**The strain along [0001] under uniaxial stress that gives MoSe2 (P6_3/mmc) a chosen band gap**

For MoSe2 (P6_3/mmc), the band gap depends on strain along [0001] under uniaxial stress. The aim is a value of 0.97 eV, within 0.01 eV. The calculations are done with TASK in GPAW. The geometries were not relaxed in this step. They had been relaxed with PBE+D3(BJ) before. The settings at which a calculation may be performed are restricted to -1, 0, +1 and +2 %.

A first calculation at 0 % gives 1.04 eV. Too high so far. One point cannot show the trend. The next run is at +1 %, and it gives 1.10 eV.

A straight line through the last two runs reaches the target at about -1.2 %. The nearest available setting is -1 %. It gives 0.97 eV. This result is within the tolerance. In total the search used three runs.